Which of 12 crystals that contain iodine has a band gap of 0.56 eV, within a tolerance of 0.10 eV? To answer this, the band gap of individual candidates is calculated in turn with PBE in GPAW. Values of the mean nearest-neighbour distance, obtained in earlier calculations, are available for all candidates and are given below.

```
candidate    structure  mean nearest-neighbour distance (Å)
CsSrI2Cl            Pm                                 3.20
RbGeIBr2        P4/mmm                                 3.05
Ta2Se8I           I422                                 2.54
Cs3ICl2          P-6m2                                 3.62
Sr2CuI2Cl4      I4/mmm                                 2.62
Cs2GeSnI6         P4/m                                 3.24
CuAu2TeS3I          Cm                                 2.39
CuI               Cmcm                                 2.71
ZnTl2I2Cl2        P2_1                                 2.66
ScV2IN2          P-6m2                                 2.17
Mn2Cd2AsPI2       P3m1                                 2.72
Tl2ICl          P4/mmm                                 3.44
```

The choice of candidates draws on earlier results for crystals that contain iodine, which indicate that a larger mean nearest-neighbour distance mostly goes together with a larger band gap.

The first candidate is ScV2IN2, with a band gap of 0.00 eV. This value is too low, so a crystal with a larger mean nearest-neighbour distance is considered next: CuAu2TeS3I, whose mean nearest-neighbour distance is 2.39 Å. It gives 0.61 eV. The result matches the target of 0.56 eV within the tolerance, so this crystal is identified as the one sought.